Finding the biaxial strain in the (0001) plane that gives ZrHfSnS6 (P3m1) a chosen in-plane stress

The aim here is an in-plane stress of −2.4 GPa for ZrHfSnS6 (P3m1), to within 0.4 GPa, by adjusting the biaxial strain in the (0001) plane. Each trial is a calculation with PBE+D3(BJ) in GPAW. It helps to keep in mind that the calculations cover just -2, -1, +1 and +2 %, and nothing beyond these settings.

A first calculation at +2 % yields 3.0 GPa. With the current result too high, physics offers a clear hint: more stretching needs more tensile stress. Following that hint, the search moves to −1 %, which gives −1.7 GPa.

Continuing in the same direction, to −2 %, gives −3.5 GPa, since the previous step had not gone far enough. Here the search comes up empty. The results for −2 % and −1 % lie on either side of −2.4 GPa, and there is no setting between them to try. Neither is within the tolerance, though −1 % is the closer one, with −1.7 GPa. Joining the two results with a straight line gives an estimate of about −1.4 %.